Adjusting biaxial strain in the (001) plane to reach a target mean nearest-neighbour distance in GaAs (zinc blende)

This search finds the biaxial strain in the (001) plane that brings the mean nearest-neighbour distance of GaAs (zinc blende) to 2.4801 Å, with a tolerance of 0.0010 Å. All runs were done with PW91 in SIESTA. For this question, the choice is limited to -2.4, -1.6, -0.8 and 0 %, since those are the only settings at which runs are possible.

A first calculation at −0.8 % returns 2.4956 Å.
At this point the result is too high. It is known that stretching a crystal usually moves its atoms apart. Following that, the next run uses −1.6 %, and the value there is 2.4879 Å.
Drawing a straight line through the last two results, the target falls at about −2.41 %. The nearest setting we can use is −2.4 %. It gives 2.4806 Å.
This falls inside the tolerance, so no further runs are needed. In total the search took three runs.